Calculations with HSE06, run in VASP, are made one candidate at a time to find which of 14 crystals that contain caesium reaches a band gap of 0.9 eV, within 0.1 eV. The crystal structures had been relaxed with r2SCAN before these calculations. The known values of the mean atomic mass for all candidates are as follows.

| candidate | mean atomic mass (u) |
|---|---|
| Cs2SnBr6 (Fm-3m) | 96 |
| CsSnI2Cl (P4/mmm) | 108 |
| Cs4SeS (R-3m) | 107 |
| CsRbAgBiCl6 (F-43m) | 75 |
| CsCl (CsCl type) | 84 |
| Cs2CdPbBr6 (P4/mmm) | 106 |
| CsPbI2Cl (P4/mmm) | 126 |
| CsKTiAg2Te4 (Pma2) | 105 |
| CsPbICl2 (P4/mmm) | 108 |
| Cs8TeSeS2 (C2/m) | 111 |
| CsLuTi2O6 (Amm2) | 50 |
| CsIO3 (R3m) | 62 |
| Cs2NaBiI6 (I4/mmm) | 126 |
| CsCdI2Br (P4/mmm) | 116 |

Earlier results indicate that, for crystals that contain caesium, the band gap is mostly smaller where the mean atomic mass is higher. The choice of candidates follows this pattern.

We start with Cs2CdPbBr6, which gives 1.5 eV.

The result lies above the target. The next candidate therefore has a higher mean atomic mass: CsCdI2Br, at 116 u, which gives 0.9 eV.

This crystal meets the target within the tolerance, which ends the search after two runs.